## Debye temperature of ScRu (CsCl type) as a function of share of Ru replaced by Al

For ScRu (CsCl type), the Debye temperature is to be brought to 404.04 K within 6.00 K by choosing the share of Ru replaced by Al. Runs use r2SCAN in the unnamed plane-wave code. The available settings are 0, 25, 50 and 75 %, and no others.

The first run, at 75 %, gives 490.06 K.

The first run used the setting at one end of the range, and its value was too high. Only settings on one side remain, so 25 % is next. It gives 404.94 K. That meets the target of 404.04 K within the tolerance, so no further runs are needed.